## BAs (zinc blende): mean nearest-neighbour distance against strain along [111] under uniaxial stress

We look for the strain along [111] under uniaxial stress that brings the mean nearest-neighbour distance of BAs (zinc blende) to 2.072 Å. A deviation of 0.001 Å is allowed. The method is PBEsol, in Quantum ESPRESSO. Runs are possible only at 0, +1.5, +3 and +4.5 %.

First run: 0 %. Result: 2.065 Å. The value so far is too low. We know that stretching a crystal usually moves its atoms apart. So the next setting is +1.5 %. It gives 2.068 Å.

Draw a straight line through the last two results. It meets the target near +3.5 %. So the next run is at +3 %, which gives 2.072 Å. That is close enough. The search took three runs.